## Search over biaxial strain in the (10-10) plane for a target minimum direct gap in Cd4Te3Se (R3m)

This search looks for the biaxial strain in the (10-10) plane that brings the minimum direct gap of Cd4Te3Se (R3m) to 0.43 eV within 0.01 eV. All runs use SCAN in VASP. Before these calculations, all structures were relaxed with PBEsol. Only the settings 0, +1, +2 and +3 % were available for the runs.

With the setting at 0 %, the first result is 0.67 eV. A value above the target came from the very first run, which used an extreme setting. Only the settings on the opposite side are left, and +2 % is tried next, giving 0.51 eV. According to a straight line through the two latest runs, the target should be met near +3.0 %. The nearest setting, +3 %, gives 0.43 eV. With this value inside the tolerance, the search stops after three runs.